# Setting the Fermi velocity of In2Cu (CdI2 type) through the pressure

At which pressure does the Fermi velocity of In2Cu (CdI2 type) reach 11.32 ×10⁵ m/s, within 0.01 ×10⁵ m/s? Answered by PBEsol calculations in the unnamed code. Choice of setting is restricted to 0, 1, 2 and 4 GPa.

First run at 0 GPa: 11.16 ×10⁵ m/s. With the first run at an end of the range and its value too low, only one direction is left. Running 1 GPa gives 11.21 ×10⁵ m/s. A straight line through the last two results points to about 3.2 GPa. 4 GPa is the nearest setting and gives 11.32 ×10⁵ m/s. This is within tolerance, and the search ends after three runs.